Searching crystals that contain tin for a wanted bulk modulus

The question is which of 12 crystals that contain tin has a bulk modulus of 138 GPa, within 5 GPa. It is answered by calculating the bulk modulus of the candidates one by one, with MACE-MPA-0 in MACE 0.3.16. Earlier calculations have provided the volume per atom of all candidates. They are collected in the following table.

| candidate | volume per atom (Å³) |
|---|---|
| AuPdSn2 (P-31m) | 22.22 |
| Ge2SnS3 (C2/m) | 21.93 |
| HfSi2SnO8 (Pm) | 10.22 |
| Ag5PdSn2 (Pmm2) | 18.89 |
| Li8Cd4Pd3Sn (Pm-3m) | 16.36 |
| ZrHfGeSnO6 (R3m) | 15.01 |
| Si2SnN4 (P2_1/m) | 12.60 |
| NiIrSn4 (P4/mmm) | 21.34 |
| LaTaSn2O6 (C2/m) | 15.89 |
| GeSn3C2 (Cm) | 20.01 |
| Cd2SnO4 (Pbam) | 13.20 |
| Mg4SiSnO8 (P3m1) | 11.75 |

In earlier results for crystals that contain tin, crystals with a larger volume per atom mostly showed a lower bulk modulus. Candidates are therefore picked with this trend in mind. The calculation is first made for HfSi2SnO8, giving 223 GPa. This result is too high, so a crystal with a larger volume per atom is chosen next: Li8Cd4Pd3Sn, whose volume per atom is 16.36 Å³. It gives 43 GPa. From the last two results, a straight line suggests a volume per atom of about 13.12 Å³. The candidate closest to this is Cd2SnO4, with 13.20 Å³, and a value of 136 GPa is found. This result lies within the tolerance, and the search among the crystals is stopped here after three runs.